This workflow searches 11 crystals that contain titanium for one whose formation energy equals -2.57 eV/atom to within 0.09 eV/atom, calculating candidates one after another with PBEsol in GPAW.

As a starting point, the workflow draws on earlier calculations of the mean nearest-neighbour distance, listed here for every candidate.

\begin{tabular}{lrr}
\hline
candidate & structure & mean nearest-neighbour distance (Å) \\
\hline
TiGaNi & P-62m & 2.4781 \\
Hf2Ti2NbC5 & Imm2 & 2.1985 \\
ZrTiO4 & Cmmm & 1.9866 \\
SrTi2SnO6 & Fm-3m & 2.1123 \\
BaTiAl2O6 & P4/mmm & 1.9860 \\
Zr3TiSe8 & I-42m & 2.5601 \\
TiAl4CoNi2 & Pmmm & 2.4999 \\
Ti3Au & Pm-3n & 2.5973 \\
TiCd2SnO6 & R3 & 2.0212 \\
TiGe2 & I4/mmm & 2.7337 \\
TiCrP & P-62m & 2.3820 \\
\hline
\end{tabular}

Among crystals that contain titanium, earlier results show that those with a larger mean nearest-neighbour distance mostly have a higher formation energy. This guides the choice of the next candidate. The first calculation, for TiCd2SnO6, yields -1.89 eV/atom. Since the result lies above the target, a crystal with a smaller mean nearest-neighbour distance is taken next: BaTiAl2O6, at 1.9860 Å, which gives -2.61 eV/atom. This crystal satisfies the target within the tolerance, which ends the search after two runs.